**Search over share of As replaced by P for the density of GaAlAs2 (Pmn2_1)**

The share of As replaced by P at which GaAlAs2 (Pmn2_1) has a density of 3.80 g/cm³ (tolerance 0.06 g/cm³) is determined from a series of PBEsol calculations with Quantum ESPRESSO 7.5. Calculations are available only at 0, 25, 50, 75 and 100 %.

At 100 %, the calculation yields 3.25 g/cm³.

The value from the first run, taken at the outermost setting, was too low. This left one side of the range open, and 75 % was tried next, with the result 3.60 g/cm³.

By a linear estimate from the two latest runs, the target lies at about 61 %. The run is made at 50 %, the nearest possible setting, and gives 3.91 g/cm³.

No setting meets the tolerance. The neighbouring settings 50 % and 75 % bracket the target 3.80 g/cm³, but neither result is close enough. The closest is 50 %, with 3.91 g/cm³. Linear interpolation between the two results reaches the target at about 59 %.